**Band gap of ZrSe2 (single layer) as a function of strain along a shortest lattice vector under uniaxial stress**

The task is to find the strain along a shortest lattice vector under uniaxial stress at which the band gap of ZrSe2 (single layer) reaches 0.343 eV, within 0.005 eV. PBEsol calculations in GPAW provide the answer. We can run calculations only at -1.2, 0, +1.2 and +2.4 %.

The search begins at 0 %, which gives 0.319 eV. With the value too low and only one run done, we test +2.4 % to find the direction. It returns 0.345 eV. This lies within the tolerance around the target of 0.343 eV, so the search stops after two runs. An interpolation between runs puts the exact value of 0.343 eV near +2.22 %.